The biaxial strain in its plane that gives GaInSe2 (single layer) a chosen band gap

At which biaxial strain in its plane does the band gap of GaInSe2 (single layer) reach 2.110 eV? A deviation of 0.030 eV is allowed. The runs use HSE06@PBE in GPAW. The crystal structures were relaxed beforehand with PBEsol. The settings at which a calculation may be performed are restricted to 0, +1, +2 and +3 %.

The first run is at 0 %. It gives 2.470 eV. The first value was too high. It came from a setting at the end of the range. Every other setting lies on the same side. We try +1 % and get 2.292 eV. A linear estimate from the last two runs points to about +2.0 %. The run at +2 % is the nearest possible. Its value is 2.111 eV. The value is close enough to the target. No further runs are needed.